For MgCdSe2 (R3m), the biaxial strain in the (10-10) plane is varied until the density is within 0.004 g/cm³ of 4.466 g/cm³. The runs use PET-MAD-S 1.6 in UPET. Only the following settings can be computed: -1, -0.5, 0, +0.5 and +1 %.

The first run, at 0 %, gives 4.443 g/cm³. The next run uses -1 % and gives 4.486 g/cm³. It was chosen because the value so far is too low and stretching a crystal usually lowers its density. A linear estimate based on the last two runs gives roughly -0.53 %. The next run uses -0.5 %, nearest to that, and yields 4.463 g/cm³. This is within the tolerance, and the search ends here.

For reference, all runs are tabulated below in the order of execution.

<table>
<tr><th>strain (%)</th><th>density (g/cm³)</th></tr>
<tr><td>0</td><td>4.443</td></tr>
<tr><td>-1</td><td>4.486</td></tr>
<tr><td>-0.5</td><td>4.463</td></tr>
</table>